The task is to find, among 13 crystals that contain selenium, a crystal whose Fermi velocity is 6.091 ×10⁵ m/s to within 0.300 ×10⁵ m/s. Candidates are computed one by one with PBEsol in Quantum ESPRESSO.

We already have the mean nearest-neighbour distance for each candidate from previous calculations:

```
candidate	mean nearest-neighbour distance (Å)
Mn2SeS (P3m1)	2.4288
ZnHgSeO (P3m1)	2.2285
MgPbSeC (R3m)	2.3180
HgPtTeSe (P4/mmm)	2.7833
V2PSe (P-6m2)	2.3994
CrSe (wurtzite)	2.4723
AuSbTeSe (R3m)	2.8350
Mn2TeSe (P-4m2)	2.5665
WSe3 (ReO3 type)	2.4426
Mn2SeS (P-6m2)	2.4947
V2SeS (P-6m2)	2.3843
AgSbTeSe (R3m)	2.8590
Cd2SeO (R-3m)	2.5218
```

In earlier results for crystals that contain selenium, candidates with a larger mean nearest-neighbour distance have mostly had a higher Fermi velocity, which points the search in a useful direction.

Our first choice is V2PSe. Its Fermi velocity is 3.021 ×10⁵ m/s. To bring the value up, we pick Mn2TeSe, whose mean nearest-neighbour distance of 2.5665 Å is larger. This yields 2.292 ×10⁵ m/s. The result for Mn2TeSe moved away from the target, against the rule of thumb, so the mean nearest-neighbour distance is evidently not all that counts. We continue the search. To bring the value up, we pick AgSbTeSe, whose mean nearest-neighbour distance of 2.8590 Å is larger. This yields 5.885 ×10⁵ m/s. With 5.885 ×10⁵ m/s, AgSbTeSe meets the target of 6.091 ×10⁵ m/s, after three runs.